# Search among films that contain yttrium for a target surface energy

We search 11 films that contain yttrium for a surface energy of 0.925 J/m², within 0.050 J/m². Each candidate is calculated in turn with PET-OMat-S in UPET.

The following table gives the mean nearest-neighbour distance of every candidate. The values come from earlier calculations.

| candidate | crystal structure | film | mean nearest-neighbour distance (Å) |
|---|---|---|---|
| YS(001) | rock salt | 8.2 Å | 2.69 |
| YCu(110) | CsCl type | 9.7 Å | 2.82 |
| YSc3In2N6(100) | C2/m | 9.8 Å | 2.15 |
| BaYAs(100) | I4/mmm | 6.7 Å | 3.14 |
| Y2AlSi2Sn(010) | C2/m | 8.3 Å | 2.74 |
| Y2GaInN4(11-20) | R-3m | 8.4 Å | 2.14 |
| YInAg(110) | I4mm | 4.9 Å | 2.98 |
| YOF(100) | P4/nmm | 7.6 Å | 2.19 |
| YNiSi3(100) | Cmmm | 7.8 Å | 2.42 |
| Y2AlNi2(100) | Immm | 4.1 Å | 2.51 |
| YPb3(111) | Cu3Au type | 8.5 Å | 3.28 |

The choice is guided by earlier results for films that contain yttrium. In these, the surface energy is mostly lower where the mean nearest-neighbour distance is larger.

A first calculation on YCu(110) gives 0.874 J/m². The value is below the target, so we pick a smaller mean nearest-neighbour distance. Y2AlSi2Sn(010) has 2.74 Å and gives 0.929 J/m². This is the crystal sought. The search ends after two runs.